# Screening crystals of space group P-4m2 for a given longitudinal speed of sound

Using UPET 0.3.1 with PET-MAD-S 1.6, the longitudinal speed of sound is calculated for candidates from 10 crystals of space group P-4m2, one at a time, until one reaches 6.741 km/s within 0.200 km/s.

The candidates, with their previously known mean atomic masses, are these:

| candidate | mean atomic mass (u) |
|---|---|
| Ga2SbAs | 84.03 |
| B2PN | 16.65 |
| In2SbAs | 106.58 |
| SiSn3 | 96.05 |
| Ba2CdSe2F2 | 83.29 |
| InAlN2 | 42.45 |
| Al2SbAs | 62.66 |
| AlGa3Sb4 | 90.40 |
| Hg4Te3Se | 158.02 |
| Hg4Te3S | 152.15 |

The choice is guided by earlier results for crystals of space group P-4m2, in which a higher mean atomic mass usually accompanies a lower longitudinal speed of sound.

A first calculation, for Ga2SbAs, returns 4.354 km/s. The result lies below the target. The next choice, InAlN2, has a lower mean atomic mass of 42.45 u and gives 7.291 km/s. A straight line through the two most recent results gives an estimated mean atomic mass of 50.24 u for the target. Al2SbAs, whose mean atomic mass of 62.66 u is the nearest available, gives 5.073 km/s. On the basis of the search rule and the values obtained, the required mean atomic mass lies between 42.45 u and 62.66 u. None of the candidates not yet calculated has a mean atomic mass in this interval, and the search therefore stops here. The nearest value obtained was 7.291 km/s, for InAlN2.